The task is to find the pressure that gives SiO2 (rutile) a minimum direct gap of 5.46 eV within 0.02 eV. Each run is an LDA calculation in FLEUR. Before these calculations, the structures had been relaxed with PBEsol. Only 0, 2, 4 and 8 GPa are available as settings for the runs.

A first calculation at 0 GPa returns 5.37 eV. The first result, taken at the outermost setting, was under the target. The search can only move one way from there, so 4 GPa followed, giving 5.57 eV. A straight line through the last two runs reaches the target at about 1.8 GPa. The nearest available setting is 2 GPa, which gives 5.47 eV. The value is acceptably close to 5.46 eV, so no further runs are needed.

For reference, this is the full list of runs, in the sequence they were carried out:

```
pressure (GPa)  minimum direct gap (eV)
0                                  5.37
4                                  5.57
2                                  5.47
```